### Mean nearest-neighbour distance of In4SbAs3 (Pmm2) as a function of share of As replaced by N

Calculations with PET-MAD-S 1.6 in UPET are used to find the share of As replaced by N that gives In4SbAs3 (Pmm2) a mean nearest-neighbour distance of 2.264 Å, with a tolerance of 0.020 Å. Runs are available at 0, 33.3, 66.7 and 100 % and at no intermediate or further settings.

The first calculation is done at 66.7 % and gives 2.354 Å. Because the value is too high and one point does not give the direction, the next run is at 100 %. The result is 2.259 Å. With 2.259 Å at 100 %, the target is met after two runs. An interpolation between the runs gives about 98.2 % for exactly 2.264 Å.